Worked example: the share of F replaced by Cl at which LiF (rock salt) reaches a given volume per atom

At what share of F replaced by Cl does the volume per atom of LiF (rock salt) reach 10.289 Å³, to within 0.400 Å³? We answer this with calculations using r2SCAN in the unnamed plane-wave code. Only the settings 0, 25, 50, 75 and 100 % can be computed. Intermediate values are not available.

The opening run is made at 50 %, and it returns 12.857 Å³. We are above the target, but with only one point we cannot say which way to move. A run at 100 % gives 16.706 Å³. A straight line through the last two runs reaches the target at about 17 %. The nearest available setting is 25 %, which gives 10.554 Å³. We are within the tolerance, so the search is complete.